We look for a crystal among 8 crystals of space group R3m with a minimum direct gap of 1.6 eV. A result within 0.1 eV counts. Each candidate is calculated on its own with rev-vdW-DF2 in VASP. We already have the mean nearest-neighbour distance for each candidate from earlier calculations. Here they are.

| candidate | mean nearest-neighbour distance (Å) |
|---|---|
| GeSe | 2.6743 |
| WSe2 | 2.5461 |
| AlSe | 2.4671 |
| Bi3SbTe6 | 3.1052 |
| Al2TeSe | 2.5660 |
| GeS | 2.5590 |
| InBi3S6 | 2.7380 |
| GeTe | 2.8481 |

For crystals of space group R3m, earlier results show that the mean nearest-neighbour distance and the minimum direct gap mostly move in opposite ways. So a larger mean nearest-neighbour distance points to a smaller minimum direct gap. I chose candidates with this in mind.

Our first candidate is GeTe, with a calculated minimum direct gap of 0.7 eV. That value is too low. We move to a smaller mean nearest-neighbour distance and take GeS, whose mean nearest-neighbour distance is 2.5590 Å. The result is 0.4 eV. GeS did not behave as expected. Its result is further from the target. This shows that mean nearest-neighbour distance is not the only factor. We keep searching. Since the result is too low, we look for a smaller mean nearest-neighbour distance. AlSe has 2.4671 Å. Its result is 1.9 eV. A linear estimate from the last two results gives a mean nearest-neighbour distance of about 2.4855 Å. WSe2 is the closest of the remaining candidates, with 2.5461 Å. It gives 1.6 eV. It meets the target within the tolerance. The search needed four runs to find this crystal.